# Picking, from films with (010) faces, a crystal with a chosen electron affinity

Using the unnamed code and r2SCAN+D3(BJ), the electron affinity of 10 films with (010) faces is calculated candidate by candidate until one reaches 4.159 eV within 0.090 eV. The crystal structures used here had previously been relaxed with PBEsol. From earlier calculations we already have the band gap for every candidate:

| candidate | crystal structure | film | band gap (eV) |
|---|---|---|---|
| CaZrS3(010) | Pnma | 3.7 Å | 2.52 |
| AlGa2In3As3P3(010) | Cm | 18.3 Å | 1.10 |
| Sc3AlN4(010) | C2/m | 7.7 Å | 0.89 |
| MgZnCdO3(010) | Cm | 8.3 Å | 1.75 |
| RbTlTe(010) | Pnma | 5.1 Å | 1.79 |
| NbVO4(010) | P2_1/c | 4.7 Å | 0.59 |
| AlGaIn2As3P(010) | Cm | 10.3 Å | 1.17 |
| GaInN2(010) | Cm | 6.7 Å | 1.19 |
| GeSn2N4(010) | P2_1/m | 8.3 Å | 0.40 |
| CdSbS2Br(010) | C2/m | 3.9 Å | 2.86 |

Earlier results for films with (010) faces show that those with a larger band gap mostly have a smaller electron affinity. This guides the choice of the next candidate.

Starting with GeSn2N4(010), the calculation gives an electron affinity of 5.484 eV. To bring the value down, GaInN2(010) is calculated (band gap 1.19 eV, larger): 4.476 eV. To bring the result down, the search picks a crystal with a larger band gap: MgZnCdO3(010) (1.75 eV). It gives 4.081 eV. Since this crystal meets the target, the search is complete after three runs.